**Finding the share of Sc replaced by Y that gives ScN (rock salt) the wanted Young's modulus**

The question addressed here is at which share of Sc replaced by Y the Young's modulus of ScN (rock salt) reaches 354.5 GPa, within 4.0 GPa, and calculations with SIESTA at the PBEsol level are used to answer it. Calculations are available only at 0, 25, 50, 75 and 100 %, so the answer has to be drawn from these settings.

The search begins at 75 %, where the result is 322.4 GPa. Being too low, the value calls for a second run to find the direction, and at 100 % this yields 310.0 GPa. Drawing a straight line through the last two points suggests roughly 10 %, so the run is made at the nearest setting, 0 %, which yields 392.4 GPa. A straight line through the last two runs reaches the target at about 46 %, and the nearest available setting, 50 %, gives 331.4 GPa. A linear estimate based on the two latest runs gives roughly 31 %, and the calculation at the closest available setting, 25 %, returns 352.0 GPa. The result is therefore close enough to the target, and the search concluded after five runs.

Taken together, these calculations are summarized below in the order in which they were made.

| share replaced (%) | Young's modulus (GPa) |
|---|---|
| 75 | 322.4 |
| 100 | 310.0 |
| 0 | 392.4 |
| 50 | 331.4 |
| 25 | 352.0 |